**Density of Mg2ZnCdO4 (Pm) as a function of biaxial strain in the (001) plane**

Which biaxial strain in the (001) plane gives Mg2ZnCdO4 (Pm) a density of 4.515 g/cm³, to within 0.007 g/cm³? Calculations with MACE-MPA-0 in MACE are used to find out. Consider only -1.6, -0.8, 0, +0.8 and +1.6 %, since runs at any other setting are not possible here.

Start with 0 %. The result is 4.529 g/cm³. The current result is too high. It is known that stretching a crystal usually lowers its density. The search therefore moves to +1.6 %, which gives 4.459 g/cm³. Between 0 % and +1.6 % the value passes the target, so the next setting is +0.8 %. The result is 4.494 g/cm³. Result. Between 0 % and +0.8 % there is no further setting, and the target 4.515 g/cm³ lies between their results. Neither is within the tolerance. The best available choice is 0 %, which gives 4.529 g/cm³. Interpolating linearly, the target corresponds to about +0.32 %.